### Searching crystals of three elements for a wanted estimated Vickers hardness

Goal: an estimated Vickers hardness of 4.83 GPa, within 0.30 GPa, among 16 crystals of three elements. The estimated Vickers hardness comes from PET-OMat-S calculations in UPET, one candidate at a time. Earlier calculations already give the mean nearest-neighbour distance for every candidate. These values are collected in the following table.

```
candidate	mean nearest-neighbour distance (Å)
Ga6AsN5 (P31m)	2.017
Si2Ge3Sn (Imm2)	2.481
SiGe5C2 (P-42m)	2.172
Si3GeC2 (P6_3mc)	1.993
In5As4P (R3m)	2.649
GaBP2 (R3m)	2.081
AlB3Sb4 (Amm2)	2.350
AlGa5As6 (P3m1)	2.489
In3P2N (P3m1)	2.384
GaIn2P3 (I-4m2)	2.493
Al3InN4 (P-43m)	1.953
Si8GeSn3 (Cm)	2.441
AlInP2 (R3m)	2.426
Ga5BAs6 (P3m1)	2.383
GaIn4P5 (R3m)	2.518
Al5As4P (Imm2)	2.444
```

Among crystals of three elements, the mean nearest-neighbour distance and the estimated Vickers hardness have mostly moved in opposite directions in earlier results: where the mean nearest-neighbour distance is larger, the estimated Vickers hardness is usually lower. The search uses this as a guide. First candidate: Si2Ge3Sn, with an estimated Vickers hardness of 6.17 GPa. That is too high, so the next candidate should have a larger mean nearest-neighbour distance: GaIn4P5, with 2.518 Å. It gives 4.98 GPa. That matches the target of 4.83 GPa, and the search stops after two runs.